Here I determine the biaxial strain in the (100) plane at which InTe (I4/mcm) reaches a mean nearest-neighbour distance of 3.0570 Å, within 0.0020 Å, by calculation with BEEF-vdW in VASP 6.6.1. Only the following settings can be computed: -2.4, -1.6, -0.8 and 0 %.

Starting at 0 %, I get 3.0777 Å. So far the value is too high. From physics, stretching a crystal usually moves its atoms apart. I therefore continue with -0.8 %, and the result is 3.0675 Å. I draw a straight line through the last two results. It meets the target near -1.62 %, so I run at -1.6 %, the closest setting, and get 3.0574 Å. With this I have met the target of 3.0570 Å after three runs.